Target: a maximum atomic spin moment of 0.939 μB within 0.080 μB, among 9 crystals that contain chromium. Each candidate was calculated individually with PW91 using VASP 6.6.1. All crystal structures were relaxed beforehand with PBE.

For each candidate, the density of states near the Fermi level is available from earlier calculations and is given in the following table.

| candidate | DOS within 0.2 eV of the Fermi level (states/eV per atom) |
|---|---|
| CrHg2O4 (I4/mmm) | 0.4 |
| Sc2CrSiN4 (P-6m2) | 0.4 |
| Ca2TiCrO6 (P4/mmm) | 0.3 |
| Hf4Cr2CN (P-3m1) | 0.6 |
| Ba2MnCrO6 (P-3m1) | 0.5 |
| CrAu4 (I4/m) | 0.5 |
| MnCrB8 (C2/m) | 0.2 |
| Ti4Cr2CN (P-3m1) | 0.7 |
| Ti4CrN5 (R-3m) | 0.4 |

Earlier results for crystals that contain chromium show that those with a higher density of states near the Fermi level mostly have a larger maximum atomic spin moment. This trend guided the choice of candidates. Starting with Hf4Cr2CN, the maximum atomic spin moment comes out as 2.383 μB. To lower the result, a candidate with a lower density of states near the Fermi level was selected: CrHg2O4, with 0.4 states/eV per atom. It gives 0.902 μB. The result matches the target of 0.939 μB within the tolerance, so this is the crystal sought.